At which biaxial strain in the (0001) plane does the band gap of ZnBe5Cd3Hg3S12 (P31m) reach 0.73 eV, to within 0.02 eV? Calculations with r2SCAN in VASP answer the question. The available runs cover -4.5, -3, -1.5 and 0 % and nothing in between.

A first run at 0 % returns 1.20 eV. An extreme setting was tried first, and the result was too high. The settings on the far side of it do not exist, so the search turns to -1.5 %. This run gives 1.08 eV. That step went the right way but not far enough, so the next run goes further, to -4.5 %. It gives 0.73 eV. The value meets the target of 0.73 eV within the tolerance. The search is complete after three runs.

Here are all the runs from this search, in the order they were carried out.

| strain (%) | band gap (eV) |
|---|---|
| 0 | 1.20 |
| -1.5 | 1.08 |
| -4.5 | 0.73 |